## Band gap of GaBS2 (P-6m2) as a function of biaxial strain in the (0001) plane

Runs in GPAW with GLLB-SC are used to find the biaxial strain in the (0001) plane at which the band gap of GaBS2 (P-6m2) comes to 2.159 eV, to within 0.020 eV. Geometries come from an earlier relaxation with rev-vdW-DF2. The choice is restricted to -2.4, -1.2, 0, +1.2 and +2.4 %.

At 0 %, the first calculation gives 2.325 eV. That is too high, and one run does not show which way to go. A second run at −2.4 % gives 2.038 eV. Drawing a straight line through the last two results puts the target near −1.4 %. At −1.2 %, the nearest available, the value is 2.172 eV. That meets the target of 2.159 eV within the tolerance, so no further runs are needed.

Table of runs, in order of calculation.

| strain (%) | band gap (eV) |
|---|---|
| 0 | 2.325 |
| −2.4 | 2.038 |
| −1.2 | 2.172 |